We have 11 crystals that contain cobalt. We want one with a density of states near the Fermi level of 0.496 states/eV per atom, give or take 0.040 states/eV per atom. Each candidate is calculated separately with PBEsol in Quantum ESPRESSO.

Before we start, let us look at what is known. Earlier calculations provide the mean nearest-neighbour distance of each candidate. The table lists them.

| candidate | structure | mean nearest-neighbour distance (Å) |
|---|---|---|
| FeCo3 | Pmmm | 2.4428 |
| CoNi2PdSi4 | Pm | 2.2837 |
| CoSi2 | fluorite | 2.2993 |
| MnCoB2 | Pmn2_1 | 1.9585 |
| NbCo | WC type | 2.6395 |
| Co3Ni3Pt2 | P4mm | 2.5338 |
| CoNiCuPt | Pmmm | 2.5554 |
| CoPd3Ge2 | Amm2 | 2.4885 |
| CoNi2Ru | P-6m2 | 2.4742 |
| ZnCo | WC type | 2.5295 |
| Co3Si2 | P-6m2 | 2.2504 |

For crystals that contain cobalt, a larger mean nearest-neighbour distance mostly goes with a higher density of states near the Fermi level. Earlier results show this. It helps us pick the next candidate.

Let us begin with FeCo3. Its density of states near the Fermi level is 0.945 states/eV per atom. The result is above what we want. We turn to Co3Si2, which has a smaller mean nearest-neighbour distance of 2.2504 Å. Its calculation gives 0.926 states/eV per atom. The value lies above the target. The next candidate should have a smaller mean nearest-neighbour distance. MnCoB2 has 1.9585 Å, and it gives 0.510 states/eV per atom. Here we have found the crystal we were looking for. No more candidates need checking.